A search of crystals that contain indium for a specified formation energy

The task was to identify which of 14 crystals that contain indium has a formation energy of -0.355 eV/atom within 0.050 eV/atom. The formation energy was computed successively for individual candidates with PBE in VASP 6.6.1.

Values of the volume per atom from earlier calculations are collected for all candidates in the following table.

```
candidate       structure  volume per atom (Å³)
YScIn2N4               C2                 13.14
AlGaIn2Sb4            R3m                 33.25
AlIn7N8                Pm                 15.33
GaIn5Sb4P2             Cm                 31.91
InCuO2               R-3m                 14.28
SrInN            P4_2/mmc                 22.71
Sr2Ga6In4Ni        I4/mmm                 22.70
AlInTe3          P6_3/mmc                 32.46
Al4In4Bi7As          Imm2                 35.17
InHO2              Pmn2_1                 10.41
Li2In2Sn2Sb3As       Fmm2                 29.87
Na5In3O4             C2/m                 18.71
Sc4Al2InN7           I4mm                 11.03
YInO3                C2/m                 14.53
```

Earlier results for crystals that contain indium show that those with a larger volume per atom mostly have a higher formation energy. This trend was used to guide the choice among the candidates. The calculation for AlGaIn2Sb4, taken first, gives -0.126 eV/atom. The value lies above the target. The next candidate, GaIn5Sb4P2, has a smaller volume per atom of 31.91 Å³ and gives -0.126 eV/atom. To lower the result, we selected a crystal with a smaller volume per atom: Li2In2Sn2Sb3As, at 29.87 Å³. Its calculation yields -0.125 eV/atom. The value for Li2In2Sn2Sb3As departs further from the target, against the expected trend, so the volume per atom evidently does not determine the outcome alone. Since the result is too high, SrInN, whose volume per atom is smaller at 22.71 Å³, was calculated next, giving -0.153 eV/atom. With the value above the target, the search moved to Na5In3O4, a crystal with a smaller volume per atom (18.71 Å³), which gives -0.880 eV/atom. A straight line through the two most recent results meets the target at a volume per atom near 21.60 Å³. The nearest remaining candidate, Sr2Ga6In4Ni with 22.70 Å³, gives -0.325 eV/atom. With the tolerance met, this crystal is identified as the one sought.